### Finding the biaxial strain in the (001) plane at which Co2Pt4Ge3 (Amm2) reaches a wanted in-plane stress

For Co2Pt4Ge3 (Amm2), we ask which biaxial strain in the (001) plane gives an in-plane stress of -1.4 GPa, with a tolerance of 0.1 GPa, and answer it with PBE runs in VASP. Runs can be performed at -1, -0.5, +0.5 and +1 %, but not at any intermediate setting.

We start at +0.5 %, which gives 0.7 GPa. So far the value is too high. We know that more stretching needs more tensile stress, so the search continues with -1 % and obtains -1.4 GPa. That result meets the target of -1.4 GPa within the tolerance, and we stop after two runs.